This experiment determines, with PBEsol in VASP, the biaxial strain in the (0001) plane at which InF3 (R-3c) has an in-plane stress within 0.03 GPa of 0.22 GPa. Only the settings -1.5, -0.75, +0.75 and +1.5 % are available for the calculations.

At +0.75 % the first result is 0.12 GPa. The current result is too low. It is known that more stretching needs more tensile stress, so the search moves to +1.5 %, where the value is 0.24 GPa.

That lies within the tolerance, and no further runs are needed. Interpolation between runs: exactly 0.22 GPa at about +1.375 %.